Which of 8 crystals of space group Im-3m reaches a density of 8.213 g/cm³, within 0.300 g/cm³? To answer this, I computed the density of one candidate at a time with EAM in LAMMPS 22 Jul 2025.

The following table lists the mean atomic mass, already known for every candidate.

| candidate | mean atomic mass (u) |
|---|---|
| Fe5Mo3 | 71 |
| Al7Pt3 | 77 |
| Fe4Co3Pt | 74 |
| Ta7Ag | 172 |
| Ta5W3 | 182 |
| Fe4Co3Ni | 57 |
| Fe4Co3Pd | 63 |
| Fe7Co | 56 |

For crystals of space group Im-3m, previous results indicate that the density is mostly higher when the mean atomic mass is higher. This guided my selection.

The first candidate was Fe4Co3Pd, for which I obtained a density of 8.895 g/cm³. With the result too high, I selected Fe7Co, which has a lower mean atomic mass of 56 u. It yielded 8.021 g/cm³. This agrees with 8.213 g/cm³ within the tolerance, so no further candidates needed to be examined.